The aim is to find the share of Sc replaced by Ni that brings the volume per atom of ScAl (CsCl type) to 13.659 Å³, to within 0.400 Å³. Calculations use PBEsol in VASP. Only the settings 0, 25, 50, 75 and 100 % are available for runs.

We start at 25 % and obtain 17.265 Å³. This lies above the target. A second run at 75 % sets the direction and gives 13.581 Å³. That is close enough to the target of 13.659 Å³, and the search stops here.